**Search for the biaxial strain in the (001) plane at which Al5GaN6 (Cm) reaches a target density**

This section describes a search for the biaxial strain in the (001) plane that brings the density of Al5GaN6 (Cm) to 3.602 g/cm³, with a tolerance of 0.010 g/cm³. All runs use PBE in VASP 6.6.1. Calculations can be performed only at -2, -1, 0, +1 and +2 %.

The search is started at 0 %, where 3.693 g/cm³ is found.

The next setting is +1 %, since the value so far is too high and stretching a crystal usually lowers its density. The run with +1 % returns 3.644 g/cm³.

A straight line through the last two runs reaches the target at about +1.9 %. The nearest available setting, +2 %, is used next and gives 3.598 g/cm³.

The target is thereby met within the tolerance, so no further runs are made.